**Exercise: screening crystals that contain magnesium for a chosen formation energy**

I look among 10 crystals that contain magnesium for one with a formation energy of -1.003 eV/atom, within 0.040 eV/atom. Each candidate is calculated separately with PBEsol in VASP. Here is the mean nearest-neighbour distance of each candidate, as known from previous calculations.

<table>
<tr><th>candidate</th><th>mean nearest-neighbour distance (Å)</th></tr>
<tr><td>Mg3HgSe2S2 (Cmm2)</td><td>2.50</td></tr>
<tr><td>MgMnBi2 (P4/nmm)</td><td>2.95</td></tr>
<tr><td>MgPb2TeSe2 (I4/mmm)</td><td>2.90</td></tr>
<tr><td>Mg4HgTe5 (I-4)</td><td>2.79</td></tr>
<tr><td>Mg3ZnO4 (P-43m)</td><td>1.97</td></tr>
<tr><td>MgZn2Pd (Heusler)</td><td>2.67</td></tr>
<tr><td>Mg2ZnPt (P4/mmm)</td><td>2.74</td></tr>
<tr><td>Mg5TeSe4 (I-4m2)</td><td>2.60</td></tr>
<tr><td>LiMgGa2 (P2/m)</td><td>2.77</td></tr>
<tr><td>MgCd2CoO4 (R3m)</td><td>2.00</td></tr>
</table>

Among crystals that contain magnesium, earlier results show that a larger mean nearest-neighbour distance mostly comes with a higher formation energy. So I use the mean nearest-neighbour distance to decide which candidate to try.

1. The first candidate is Mg2ZnPt, and its formation energy comes out as -0.468 eV/atom.
2. Since the value is too high, I move to Mg3HgSe2S2, whose mean nearest-neighbour distance is smaller at 2.50 Å. The result is -1.021 eV/atom.

That fits -1.003 eV/atom within the tolerance, and the search ends after two runs.